**TiB2 (P6/mmm): share of Ti replaced by Nb required for a target lattice parameter a**

Calculations with PBEsol in VASP serve to find the share of Ti replaced by Nb at which the lattice parameter a of TiB2 (P6/mmm) equals 3.077 Å within 0.004 Å. No settings other than 0, 33.3, 66.7 and 100 % were accessible to the calculations.

The initial run at 0 % yields 3.018 Å.

The first run, at the extreme end of the available settings, gives a value below the target, so only the settings on one side remain. The next is 33.3 %, which gives 3.046 Å.

By a linear estimate from the last two runs, the target lies at about 70 %. The nearest setting, 66.7 %, yields 3.076 Å.

With this value inside the tolerance, no further runs are needed.